ZrPCl (P-4m2): finding the pressure that gives a chosen lattice parameter c

Which pressure puts the lattice parameter c of ZrPCl (P-4m2) at 6.28 Å, within 0.01 Å? Calculations with PBEsol in VASP 6.6.1 settle it. Runs are only available at 0, 0.5, 1 and 2 GPa.

I started at 0 GPa and got 6.35 Å. The value is too high, and since pressure usually shortens the lattice parameters, the next run uses 1 GPa. It gives 6.32 Å. A linear estimate from the last two runs points to about 2.33 GPa, so I ran the nearest setting, 2 GPa: 6.29 Å. Close enough to 6.28 Å, so that ends the search after three runs.